### Finding the biaxial strain in the (001) plane at which MgZn2O3 (C2/m) reaches a target band gap

The question: at which biaxial strain in the (001) plane does the band gap of MgZn2O3 (C2/m) reach 1.477 eV, within 0.009 eV? We answer it with PBEsol calculations in CP2K. The setting is limited to a fixed set. It can take -1.5, -0.75, 0, +0.75 and +1.5 %, and nothing in between.

First run: 0 %. Result: 1.390 eV.

The value is too low. We do not yet know the direction, so we try -1.5 %. This gives 1.471 eV.

The tolerance is met, and no further run is needed.